For AlAs (zinc blende), the strain along [001] under uniaxial stress is sought at which the uniaxial stress equals 0.762 GPa to within 0.070 GPa. Each run uses GFN1-xTB in tblite. Calculations are available only at -1.6, -0.8, +0.8 and +1.6 %.

A first calculation at -0.8 % gives -0.362 GPa. The value so far is too low. Since more stretching needs more tensile stress, the next setting is +0.8 %, which gives 0.376 GPa.

The last two runs, joined by a straight line, point to about +1.64 %. At +1.6 %, the nearest available setting, the result is 0.793 GPa. The result lies within the tolerance, so the search stops here.